Here 9 crystals of four elements are screened for a minimum direct gap of 0.415 eV, with a tolerance of 0.100 eV, by calculating one candidate after the other with r2SCAN in the unnamed code. Below are the candidates together with their mean atomic mass, which is known already.

```
candidate           mean atomic mass (u)
LaYAl2O6 (R32)                     37.78
Cd3Hg2SeS4 (I-4m2)                 94.56
KNa2SbS4 (I-42m)                   41.88
Sn2Pb2N3F3 (Pmmm)                  75.08
Ba2InSbO6 (P4/mmm)                 60.72
ZrHfTi2O8 (Cm)                     41.12
Zn3CdSeS3 (Amm2)                   60.46
Ba2NbInO6 (P4/mmm)                 57.84
Al3GaAsP3 (Pmm2)                   39.81
```

Earlier results for crystals of four elements show that those with a higher mean atomic mass mostly have a smaller minimum direct gap, which helps guide the choice of the next candidate.

First up is Zn3CdSeS3, with a result of 1.609 eV. That is too high, so the next candidate should have a mean atomic mass that is higher: Sn2Pb2N3F3, with 75.08 u. It gives 0.363 eV. Since this meets the target value 0.415 eV, the search is finished.